## Search for the strain along [001] under uniaxial stress at which CrPtO2 (C2/m) reaches a given volume per atom

Goal: a volume per atom of 11.37 Å³ for CrPtO2 (C2/m), within 0.01 Å³, by varying the strain along [001] under uniaxial stress. All runs use PBE in VASP. Calculations can be run at -3, -1.5, 0, +1.5 and +3 % and at no other settings.

The search starts at +1.5 % with a result of 11.32 Å³. So far the value is too low. Given that stretching a crystal usually gives it more volume, +3 % is run next and produces 11.37 Å³. This meets the target 11.37 Å³ within the tolerance. The search ends here, after two runs.